### Search over biaxial strain in the (0001) plane for a set density in FeCoSn2 (P6/mmm)

The aim is to find the biaxial strain in the (0001) plane at which the density of FeCoSn2 (P6/mmm) reaches 7.959 g/cm³, to within 0.020 g/cm³. Calculations with MACE-MPA-0 in MACE are used for this. Runs can be performed only at 0, +1.2, +2.4 and +3.6 %.

The search starts at 0 %, which gives 8.413 g/cm³. +2.4 % is chosen next because the value is too high and stretching a crystal usually lowers its density. It gives 8.108 g/cm³.

From the last two runs, a linear estimate places the target at roughly +3.6 %. The run at +3.6 %, the nearest setting, yields 7.963 g/cm³. The result is close enough to the target, and no further runs are needed.